Using MACE-MPA-0 in MACE 0.3.16, we calculate the transverse speed of sound of 9 crystals that contain strontium in sequence until one reaches 1.700 km/s within 0.100 km/s. Below, each candidate is given with its mean nearest-neighbour distance from prior calculations.

| candidate | mean nearest-neighbour distance (Å) |
|---|---|
| SrHg (CsCl type) | 3.4923 |
| SrHgPCl (Pmm2) | 2.7186 |
| BaSrHfRuO6 (F-43m) | 2.1999 |
| SrMgCuBi2 (P3m1) | 2.9438 |
| Sr3Ti2NbO9 (P4/mmm) | 2.1378 |
| SrTiO3 (cubic perovskite) | 2.1350 |
| SrZrO3 (P4/mbm) | 2.2233 |
| BaSrCd2As4O14 (P1) | 1.8492 |
| Sr3Sb4 (Fdd2) | 3.1314 |

Guided by earlier results for crystals that contain strontium, in which the transverse speed of sound is mostly lower where the mean nearest-neighbour distance is larger, the search proceeds accordingly.

We start with SrTiO3, which gives 4.668 km/s.

Since the value lies above the target, we choose Sr3Sb4, a crystal with a larger mean nearest-neighbour distance (3.1314 Å). It returns 1.648 km/s.

After two runs, this crystal is identified as the one sought.